A search over biaxial strain in the (0001) plane for the wanted mean nearest-neighbour distance of ZnCdTe2 (P3m1)

Here is the question. At which biaxial strain in the (0001) plane does the mean nearest-neighbour distance of ZnCdTe2 (P3m1) reach 2.713 Å, within 0.001 Å? We answer it with PBE calculations in GPAW. The catch is that runs exist for -1, -0.5, 0, +0.5 and +1 % and for nothing in between.

We start at +0.5 %. The result is 2.727 Å.

The value came out too high. What we know is that stretching a crystal usually moves its atoms apart. So -0.5 % is the sensible next step. It gives 2.718 Å.

The last two runs define a straight line. That line reaches the target around -1.06 %. So we go to -1 %, which gives 2.713 Å.

This is close enough to 2.713 Å. We are done, after three runs.